This search aims to identify, among 12 crystals that contain cadmium, one whose effective electron mass equals 0.28 mₑ within 0.01 mₑ. The effective electron mass of each candidate is computed individually with PBE in VASP 6.6.1.

The following table gives, for each candidate, the band gap taken from earlier calculations.

| candidate | structure | band gap (eV) |
|---|---|---|
| Zn2Al2CdO6 | R3m | 0.73 |
| Cd3HgSb4S8Cl4 | Pm | 1.46 |
| MgCd3SeS3 | Pm | 1.25 |
| Mg2Zn3CdSe5S | P3m1 | 1.10 |
| ZnCd2HgS4 | P3m1 | 0.62 |
| Mg3Cd3Te5Se | P3m1 | 1.16 |
| Mg5CdTe5Se | P31m | 1.97 |
| MgCd4Se5 | R3m | 0.73 |
| CsCdIF2 | Pmmm | 2.18 |
| Mg6Zn3CdO10 | Pm | 2.29 |
| MgCdSiGeO6 | R3 | 2.82 |
| CaZnCd2O4 | P-42m | 0.88 |

Earlier results for crystals that contain cadmium show that those with a larger band gap mostly have a larger effective electron mass. This guides the choice of candidates.

For Mg5CdTe5Se, the first candidate, the result is 0.16 mₑ. Because the result lies below the target, the choice falls on a crystal with a larger band gap, namely MgCdSiGeO6 (2.82 eV). The calculated value is 0.30 mₑ. Since the value exceeds the target, the next candidate should have a smaller band gap. The calculation for Mg6Zn3CdO10, whose band gap is 2.29 eV, gives 0.28 mₑ. The crystal thus meets the target of 0.28 mₑ, and the search concludes.